Control of the minimum optical phonon frequency of Al2Pt (antifluorite) by way of the pressure

For Al2Pt (antifluorite), the minimum optical phonon frequency is to be brought to 251 cm⁻¹, within 1 cm⁻¹, by varying the pressure. Calculations with LDA in GPAW supply the values. The accessible settings are limited to 0, 1.5, 3 and 4.5 GPa.

Run one is made at 4.5 GPa and gives 258 cm⁻¹. A value too high at the extreme setting leaves settings on one side only. Of these, 1.5 GPa comes next. Its result is 247 cm⁻¹. A straight line through the last two runs reaches the target at about 2.6 GPa. The nearest available setting is 3 GPa, which gives 253 cm⁻¹. No setting meets the tolerance. The target of 251 cm⁻¹ lies between the results for 1.5 GPa and 3 GPa, which are neighbouring settings, but neither result is close enough. The closer is 3 GPa, with 253 cm⁻¹. A straight line between the two results reaches the target at about 2.5 GPa.